### Picking a crystal from crystals that contain gallium to match a set formation energy

Problem: which of 12 crystals that contain gallium has a formation energy of -0.3577 eV/atom, within 0.0300 eV/atom? I calculate the formation energy with PBEsol in VASP 6.6.1, one candidate at a time.

I start from the volumes per atom found in earlier calculations, listed here for each candidate.

| candidate | structure | volume per atom (Å³) |
|---|---|---|
| Al3Ga2B3N8 | Pm | 8.8 |
| GaInTe2 | I222 | 28.5 |
| GaBi | P4/nmm | 25.6 |
| Al2Ga4P3N3 | Cm | 15.2 |
| YAl2GaN4 | P2/m | 10.1 |
| Al8Ga2SbAs5P4 | C2 | 22.4 |
| AlGaIn2As4 | I-4 | 25.3 |
| LaSc2GaO6 | R3 | 11.9 |
| Al2GaAsP2 | Imm2 | 21.2 |
| GaAuPd2 | P4_2/mmc | 15.1 |
| AlGa4As5 | I-4 | 22.8 |
| Al6GaP7 | Cm | 20.4 |

I choose using a trend from earlier results for crystals that contain gallium: where the volume per atom is larger, the formation energy is mostly higher as well. For YAl2GaN4, my first candidate, I obtain -1.0454 eV/atom. Since that falls short, I pick Al2Ga4P3N3, with the larger volume per atom of 15.2 Å³. Its result is -0.4678 eV/atom. Too low. I move to a larger volume per atom and choose Al6GaP7 (20.4 Å³), which gives -0.5484 eV/atom. The result for Al6GaP7 moved away from the target, against the rule of thumb. So the volume per atom is not all that counts, and I continue the search. To bring the value up I need a larger volume per atom, so I calculate Al8Ga2SbAs5P4 (22.4 Å³) and find -0.4056 eV/atom. A linear estimate from the last two results gives a volume per atom of about 23.1 Å³. The closest remaining candidate is AlGa4As5 (22.8 Å³), which yields -0.3375 eV/atom. That matches the target of -0.3577 eV/atom within the tolerance, so I stop here.